# Searching films with (001) faces for a wanted ionisation energy

Question: which of 8 films with (001) faces reaches an ionisation energy of 9.89 eV, to within 0.20 eV? Candidates are run one after another with HSE06 in VASP. The crystal structures were relaxed with r2SCAN before these calculations.

Earlier calculations have already provided the band gap for all candidates. They are:

\begin{tabular}{lrrr}
\hline
candidate & crystal structure & film & band gap (eV) \\
\hline
Li2TiF6(001) & P4\_2/mnm & 18.1 Å & 6.70 \\
PbS(001) & rock salt & 14.9 Å & 1.37 \\
RhPSe(001) & P2\_13 & 11.6 Å & 0.69 \\
GeSn(001) & Pmma & 6.2 Å, H-capped & 1.38 \\
GeO2(001) & P4\_12\_12 & 7.2 Å & 3.97 \\
Ta2CoO6(001) & P4\_2/mnm & 4.5 Å & 2.68 \\
TaInO4(001) & P2/c & 10.3 Å & 4.38 \\
PtSbAs(001) & P2\_13 & 12.4 Å & 0.31 \\
\hline
\end{tabular}

Since earlier results for films with (001) faces show a larger band gap mostly going with a higher ionisation energy, the search follows that pattern when choosing candidates.

Starting with GeSn(001), we get 5.32 eV. The result is below the target, so the next candidate should have a larger band gap. Li2TiF6(001), with 6.70 eV, comes out at 9.98 eV. That fits, so the search stops with this crystal.